This section searches 9 films that contain aluminium for a minimum direct gap of 0.43 eV within 0.10 eV, calculating one candidate at a time with PBE in Quantum ESPRESSO. Values of the mean nearest-neighbour distance are available for every candidate from prior calculations. They are given in the table.

```
candidate         crystal structure                   film  mean nearest-neighbour distance (Å)
YAl3N4(100)                    C2/m                 14.8 Å                                 1.98
AlP(110)                zinc blende                  7.8 Å                                 2.35
AlN(10-10)                 P6_3/mmc                  5.7 Å                                 1.88
Al2In2P3N(11-20)                  –  8 Å, N at the surface                                 2.18
ScAlN2(11-20)                  P3m1                 10.0 Å                                 1.92
Al4C3(11-20)                   R-3m                  8.4 Å                                 1.97
AlInBi2(11-20)                 R-3m                  4.3 Å                                 2.83
LaAlO3(100)                  I4/mcm                  8.1 Å                                 1.98
ScAlO3(001)                    C2/m                 11.5 Å                                 1.83
```

Earlier results for films that contain aluminium show that those with a larger mean nearest-neighbour distance mostly have a smaller minimum direct gap. This guides the choice of the next candidate.

The search begins with Al2In2P3N(11-20). Its minimum direct gap is 0.97 eV. Since the value is too high, the search moves to a larger mean nearest-neighbour distance and takes AlP(110) (2.35 Å), which yields 1.81 eV. The result for AlP(110) moved away from the target, contrary to the rule of thumb, so the mean nearest-neighbour distance alone does not determine the outcome. The search continues. Since the value is too high, the search moves to a larger mean nearest-neighbour distance and takes AlInBi2(11-20) (2.83 Å), which yields 0.42 eV. The crystal thus meets the target of 0.43 eV, and no further candidate is examined.